Selecting from crystals of space group Fd-3m that contain oxygen by density

The task is to find, among 12 crystals of space group Fd-3m that contain oxygen, a crystal whose density is 7.503 g/cm³ to within 0.200 g/cm³. Candidates are computed one by one with r2SCAN in VASP 6.6.1. For each candidate the mean atomic mass is known in advance, as shown in the following table.

| candidate | mean atomic mass (u) |
|---|---|
| Y2Hf2O7 | 58.8 |
| Sc2Os2O7 | 52.9 |
| La2Hf2O7 | 67.9 |
| Ru2Bi2O7 | 66.6 |
| Sc2Hf2O7 | 50.8 |
| Os2Sb2O7 | 66.9 |
| Sn2Bi2O7 | 69.8 |
| Sc2Ti2O7 | 27.1 |
| KTaO3 | 53.6 |
| Lu2Ti2O7 | 50.7 |
| Os2Bi2O7 | 82.8 |
| KAlO2 | 24.5 |

Among crystals of space group Fd-3m that contain oxygen, a higher mean atomic mass has mostly gone together with a higher density in earlier results, and we use this to choose.

We start with Ru2Bi2O7, whose density comes out as 8.913 g/cm³. Too high. The next candidate, KTaO3, has a lower mean atomic mass (53.6 u) and gives 5.989 g/cm³. From a straight line through the last two results, the target should lie at a mean atomic mass of about 60.3 u. Among the remaining crystals, Y2Hf2O7 is closest with 58.8 u. Its result is 7.561 g/cm³. So this crystal is the answer, matching 7.503 g/cm³ closely enough.